The target for Pt (fcc) is a mean nearest-neighbour distance of 2.5648 Å, within 0.0100 Å. The setting to find is the share of Pt replaced by Cu, and PET-OMAD-S calculations in UPET are used for it. The choice is limited to 0, 25, 50, 75 and 100 %. Settings in between can't be run.

The first run, at 0 %, gives 2.7681 Å. Too high on the first run, at the edge of the range. Only one direction is left to search. With 25 %, the result is 2.7151 Å.

Drawing a straight line through the last two results gives roughly 96 %. The nearest setting we can use is 100 %, and it gives 2.5202 Å. A straight line through the last two runs reaches the target at about 83 %. The nearest available setting is 75 %, which gives 2.5924 Å. No setting meets the target. 75 % and 100 % are neighbours, and 2.5648 Å lies between their results, but neither is within the tolerance. The closest is 75 %, at 2.5924 Å. A straight line between the two reaches 2.5648 Å at about 85 %.